## Which share of Mg replaced by Li gives MgAg (CsCl type) the wanted entropy at 298 K

Target: an entropy at 298 K of 37.74 J/(K·mol of atoms) ± 0.20 J/(K·mol of atoms) for MgAg (CsCl type), by adjusting the share of Mg replaced by Li. Calculations: PET-OMAD-S, UPET. Runs are only possible at the settings 0, 33.3, 66.7 and 100 %.

The first run, at 66.7 %, gives 35.70 J/(K·mol of atoms). That is too low, and one run does not show which way to go, so a second run is made at 0 %. It gives 37.87 J/(K·mol of atoms). With this result inside the tolerance, the search is complete.